We looked for a crystal with a mean nearest-neighbour distance of 2.7244 Å, give or take 0.0300 Å, among 11 crystals of space group P-6m2. Candidates were calculated one by one with PET-OMat-S in UPET 0.3.1.

The table below gives the known mean atomic mass of each candidate.

\begin{tabular}{lr}
\hline
candidate & mean atomic mass (u) \\
\hline
Nb5C2N3 & 53 \\
LiLaAg & 85 \\
Zr2TaNbN4 & 64 \\
Ru2SiSn & 87 \\
Ti7V & 48 \\
La2MgP2Te & 82 \\
TiMoC2 & 42 \\
Ni2SbAs & 79 \\
Y2MgC2 & 45 \\
InAu2Bi & 179 \\
KBa2PCl2 & 69 \\
\hline
\end{tabular}

The choice is guided by earlier results for crystals of space group P-6m2, where the mean nearest-neighbour distance is mostly larger when the mean atomic mass is higher.

We start with Ni2SbAs, which gives 2.5030 Å.

Too low. We move to a higher mean atomic mass and try LiLaAg (85 u), which gives 2.9688 Å.

The result is above the target, so the next candidate should have a lower mean atomic mass. La2MgP2Te, with 82 u, comes out at 2.7194 Å.

This is the crystal the search was after, found after three runs.